The target is a Young's modulus of 139.0 GPa, with a tolerance of 8.0 GPa, among 14 crystals that contain oxygen. Each candidate is calculated separately with MACE-MPA-0 in MACE 0.3.16.

Earlier calculations give the volume per atom for every candidate, listed below.

| candidate | volume per atom (Å³) |
|---|---|
| Si2TeO3 (C2) | 19.0 |
| BaTiSnPbO6 (Imm2) | 15.2 |
| RbNiP3O9 (R3) | 15.7 |
| TiSiGeSnO8 (P1) | 19.0 |
| NiCu3O4 (Fmmm) | 11.0 |
| La4Hf3O12 (R-3) | 13.8 |
| Sr2GaAgO4 (P4/mmm) | 15.9 |
| LuIn2BiO6 (P-3m1) | 14.8 |
| Zr2HfSiO8 (Cmmm) | 11.7 |
| Ta2Nb4O15 (Cm) | 13.4 |
| Si4GeSn2PbO16 (Cm) | 10.1 |
| Al2Ag2SO3 (C2) | 15.0 |
| ZrHfGe2O8 (I-4m2) | 12.0 |
| Ti2As2O (Cmcm) | 24.0 |

For crystals that contain oxygen, earlier results link a larger volume per atom to a lower Young's modulus in most cases. This is used to pick the next candidate. The search begins with Si2TeO3, which gives 62.3 GPa. Since the value falls short, a candidate with a smaller volume per atom comes next. That is RbNiP3O9 (15.7 Å³), which gives 70.4 GPa. That is too low, so the next pick has a smaller volume per atom: ZrHfGe2O8, with 12.0 Å³. It gives 203.4 GPa. Drawing a straight line through the last two results gives a volume per atom of roughly 13.8 Å³. The closest remaining match is La4Hf3O12 at 13.8 Å³, with a result of 186.9 GPa. Too high. The next candidate is BaTiSnPbO6, whose volume per atom is larger at 15.2 Å³, and it gives 86.5 GPa. A linear estimate from the last two points places the target near a volume per atom of 14.5 Å³. The nearest candidate left is LuIn2BiO6 (14.8 Å³), which gives 138.1 GPa. With this result inside the tolerance, the search is complete after six runs.